For HgAs2O6 (P-31m), we search for the biaxial strain in the (0001) plane that gives a volume per atom of 11.780 Å³ within 0.010 Å³. The calculations use PBEsol in VASP. Only the settings 0, +0.75, +1.5 and +2.25 % are open to calculation.

Our first run uses 0 % and returns 11.606 Å³.

The current result is too low. It is known that stretching a crystal usually gives it more volume. The search accordingly steps to +1.5 %, where the value becomes 11.781 Å³. The result of 11.781 Å³ at +1.5 % satisfies the target, and we end the search after two runs.